# Matching a volume per atom within crystals of space group Imm2

We search 11 crystals of space group Imm2 for a volume per atom of 32.2 Å³ within 0.8 Å³, running r2SCAN in VASP 6.6.1 for one candidate after another.

The table below lists the known mean atomic mass for every candidate.

```
candidate  mean atomic mass (u)
TiO2                      26.62
ScAl3N4                   22.74
Al2InN3                   35.13
MgS                       28.18
Ga3AsP2                   57.67
Al3Sb2P                   59.24
CdTe                     120.00
CeO2                      57.37
RuTe                     114.33
NbTe                     110.25
GaP                       50.35
```

Among crystals of space group Imm2, a higher mean atomic mass has mostly gone with a larger volume per atom in earlier results. The search uses this to pick candidates. For CdTe, the first candidate, the calculated volume per atom is 35.2 Å³. Too high. The next candidate, NbTe, has a lower mean atomic mass of 110.25 u and gives 32.2 Å³. The search therefore ends here, with this crystal as the one sought.